This workflow searches 13 films that contain magnesium for a surface energy of 0.67 J/m², accepting results within 0.07 J/m². Each candidate is calculated in turn with PET-OMat-S in UPET 0.3.1.

Values of mean nearest-neighbour distance from earlier calculations are available for all candidates:

| candidate | crystal structure | film | mean nearest-neighbour distance (Å) |
|---|---|---|---|
| Mg2ZnHg2Te5(010) | Cm | 6.8 Å | 2.73 |
| MgAl2N2(11-20) | R-3m | 4.5 Å | 1.89 |
| MgNiO2(10-10) | R-3m | 3.5 Å | 2.00 |
| Mg4Te3Se(010) | Cm | 6.8 Å | 2.67 |
| Li2MgPb(0001) | P6_3/mmc | 13.0 Å | 2.86 |
| MgZn4Te4Se(100) | Imm2 | 6.5 Å | 2.60 |
| Mg3Te2S(11-20) | P-3m1 | 4.0 Å | 2.57 |
| MgFeF4(010) | Cmmm | 10.2 Å | 2.00 |
| MgNiTe4(001) | P2_1/c | 6.7 Å | 2.63 |
| MgPb2Te2Se(110) | I4mm | 12.6 Å | 2.89 |
| MgSnTeC(11-20) | R3m | 5.8 Å | 2.17 |
| Mg4CdO5(010) | Immm | 6.5 Å | 2.15 |
| Ca2LiMg(110) | Heusler | 11.2 Å | 3.32 |

Earlier results for films that contain magnesium show that those with a larger mean nearest-neighbour distance mostly have a lower surface energy, and this guides the choice of the next candidate.

The search starts with Li2MgPb(0001). Its surface energy comes out at 0.28 J/m².

As the value falls short of the target, a crystal with a smaller mean nearest-neighbour distance is chosen next. This is Mg3Te2S(11-20), at 2.57 Å, and the result is 0.27 J/m².

This goes against expectation: Mg3Te2S(11-20) brings the value further from the target, so factors other than the mean nearest-neighbour distance play a part. The search proceeds. As the value falls short of the target, a crystal with a smaller mean nearest-neighbour distance is chosen next. This is MgSnTeC(11-20), at 2.17 Å, and the result is 0.14 J/m².

The result for MgSnTeC(11-20) moved away from the target, contrary to the rule of thumb, so the mean nearest-neighbour distance does not determine the outcome on its own. The search continues. Since the value is too low, MgNiO2(10-10) is tried next because of its smaller mean nearest-neighbour distance of 2.00 Å. Its result is 1.80 J/m².

The last two results, joined by a straight line, indicate a mean nearest-neighbour distance of around 2.12 Å. The closest candidate still available is Mg4CdO5(010) (2.15 Å). Its result is 0.68 J/m².

With this result inside the tolerance, the crystal sought has been found.